The question here is which of 14 crystals of three elements has a maximum zone-centre phonon frequency without LO shift of 934.48 cm⁻¹, within 30.00 cm⁻¹. The maximum zone-centre phonon frequency without LO shift was calculated with MACE-MPA-0 in MACE 0.3.16, for one candidate at a time. Before the search, the mean atomic mass of each candidate was already available. It is listed below.

```
candidate,mean atomic mass (u)
Fe2PdRh (P4/mmm),80.25
Na7Pt4Sb (R3),88.58
Hf2NbO6 (P-3m1),60.65
TiNbRu4 (F-43m),90.84
MgGeN2 (I-42d),31.24
SrZr3O6 (R32),45.73
TaNiSi4 (R-3m),58.66
Ti2GeO6 (C222),29.37
Al3In3Ni4 (P2/m),66.02
Ga2BC2 (I4/mmm),34.86
Mg4Zn3O7 (R-3m),28.95
Zn5GeO6 (P3m1),41.29
ScNbO4 (I4_1/a),33.64
PbZrO3 (P4mm),69.28
```

Earlier results for crystals of three elements show that those with a higher mean atomic mass mostly have a lower maximum zone-centre phonon frequency without LO shift. We use this to guide the choice of candidates.

The first candidate is Al3In3Ni4, whose maximum zone-centre phonon frequency without LO shift comes out as 338.26 cm⁻¹. This is below the target, so we turned to Ti2GeO6, whose mean atomic mass of 29.37 u is lower. Its result is 925.10 cm⁻¹. That matches the target of 934.48 cm⁻¹, so this is the crystal sought, found after two runs.